# Finding the biaxial strain in the (0001) plane that gives MgPb2SeS2 (P-3m1) a wanted band gap

At which biaxial strain in the (0001) plane does the band gap of MgPb2SeS2 (P-3m1) reach 0.610 eV, within 0.010 eV? To answer this, calculations with rev-vdW-DF2 in CP2K 2026.2 are run at several settings. The settings available for the runs are limited to 0, +1, +2 and +3 %.

The search opens with a run at +2 %, and the result is 0.717 eV.

So far the value is above the target. To learn which way to go, we make a second run at +3 %, and it returns 0.746 eV.

Turning back to the other side follows from the last step having gone the wrong way. At +1 % the result is 0.607 eV.

With this result inside the tolerance, the search stops, having taken three runs in total.